**A search through crystals of space group P4mm for a given density of states near the Fermi level**

We search 10 crystals of space group P4mm for a density of states near the Fermi level of 0.8 states/eV per atom, within 0.1 states/eV per atom. Each candidate needs its own calculation. These use PBE in SIESTA 5.4.2. These calculations start from structures relaxed with r2SCAN. The mean atomic mass is already known for each candidate. The table lists it.

| candidate | mean atomic mass (u) |
|---|---|
| TiTaNb2N4 | 59 |
| WMoSi3Ge | 73 |
| Hf3SiCN3 | 77 |
| TiCuRuW | 99 |
| HfTaNb2N4 | 75 |
| ZrTaNb2N4 | 64 |
| TiCuRhW | 100 |
| TiCuIrW | 122 |
| Hf3TiCN3 | 80 |
| TiCuPtW | 123 |

Among crystals of space group P4mm, a higher mean atomic mass mostly goes with a higher density of states near the Fermi level. This is known from earlier results. It guides the choice of candidates. First comes TiCuPtW. The calculated density of states near the Fermi level is 1.0 states/eV per atom. This is too high. So we pick a crystal with a lower mean atomic mass: TiCuRuW, with 99 u. It gives 0.5 states/eV per atom. The last result is too low. We therefore try TiCuIrW, whose mean atomic mass of 122 u is higher. This gives 0.7 states/eV per atom. The result is close enough to the target. This crystal is the answer.